### Searching films with (11-20) faces for a given surface energy

The task is to find, among 12 films with (11-20) faces, one with a surface energy of 0.523 J/m² ± 0.070 J/m². The candidates are calculated one after another with PET-MAD-S 1.6 in UPET 0.3.1. The table below gives the mean nearest-neighbour distance of every candidate, taken from earlier calculations.

```
candidate           crystal structure    film  mean nearest-neighbour distance (Å)
PtTeSe(11-20)                    P3m1   9.8 Å                               2.5071
Pb2TeSe(11-20)                   R-3m   4.5 Å                               2.8823
Al2TeC(11-20)                     R3m   5.4 Å                               2.0903
WN(11-20)                     WC type   7.1 Å                               2.1237
ZnCdSe2(11-20)                   P3m1   8.2 Å                               2.4593
SrPdP(11-20)                 P6_3/mmc  10.2 Å                               2.5983
Hg5Te2Se2S(11-20)                 R3m   6.8 Å                               2.6348
Mo2N(11-20)                      R-3m   7.2 Å                               2.0471
LaHg2(11-20)                   P6/mmm   5.0 Å                               3.2639
AlGa2BAs4(11-20)                 P3m1   9.6 Å                               2.2866
Ga3InSb2As2(11-20)               P3m1   8.6 Å                               2.5220
Zn2SeS(11-20)                    P3m1   9.7 Å                               2.3337
```

For films with (11-20) faces, earlier results suggest that a larger mean nearest-neighbour distance usually comes with a lower surface energy, so the choice follows that trend. For WN(11-20), chosen first, the result is 1.965 J/m². This is too high, so a crystal with a larger mean nearest-neighbour distance is taken next: Hg5Te2Se2S(11-20), with 2.6348 Å. It gives 0.201 J/m². A linear estimate places the target near a mean nearest-neighbour distance of 2.5415 Å. The next candidate is Ga3InSb2As2(11-20) (2.5220 Å), the closest of those remaining, with a result of 0.406 J/m². Linear estimate from the last two results: the target should lie at a mean nearest-neighbour distance near 2.4576 Å. The closest remaining candidate is ZnCdSe2(11-20), with 2.4593 Å. Its result is 0.304 J/m². The result for ZnCdSe2(11-20) moved away from the target, contrary to the rule of thumb. The mean nearest-neighbour distance is therefore not all that determines the result. The search continues. Since the value falls short of the target, we turn to a crystal with a smaller mean nearest-neighbour distance, Zn2SeS(11-20) (2.3337 Å). Its result is 0.414 J/m². Joining the last two results by a straight line gives a mean nearest-neighbour distance of about 2.2092 Å for the target. Among those left, AlGa2BAs4(11-20) is closest, at 2.2866 Å, and it gives 0.495 J/m². With a result this close to 0.523 J/m², this crystal is the one looked for, and the search is complete.